This search looks among 13 crystals that contain chlorine for one whose density is 7.27 g/cm³ within 0.20 g/cm³, calculating candidates one by one with rev-vdW-DF2 in VASP 6.6.1. For each candidate, the mean atomic mass is already available, as shown in the following table.

```
candidate,mean atomic mass (u)
BiClO (P4/nmm),87
SiSeCl2 (C2/m),44
CuCl2 (R-3m),45
ZnCl2 (CdI2 type),45
FeCl2 (P-3m1),42
ZrHfBr4Cl2 (C2/m),83
AgCl (Cmcm),72
AlPd3Pb2Cl2 (Imm2),104
TiMoCl4 (P2/m),48
NbCrAs2Cl2 (P-6m2),61
HgCl (rock salt),118
Sb4NCl (P3m1),89
BiSeCl (Pnma),108
```

Among crystals that contain chlorine, a higher mean atomic mass has mostly gone with a higher density in earlier results, which helped direct the search. The first calculation, for CuCl2, yields 3.78 g/cm³. Since the result lies below the target, we turn to a crystal with a higher mean atomic mass, namely AlPd3Pb2Cl2 (104 u), which yields 7.61 g/cm³. This is too high, so a crystal with a lower mean atomic mass comes next: Sb4NCl, whose mean atomic mass is 89 u. It gives 6.09 g/cm³. The guiding rule, applied to the results gathered so far, narrows the mean atomic mass of the wanted crystal to the range from 89 u to 104 u. None of the candidates left to try falls within it, so the screening stops short of its aim, the nearest value being the 7.61 g/cm³ found for AlPd3Pb2Cl2.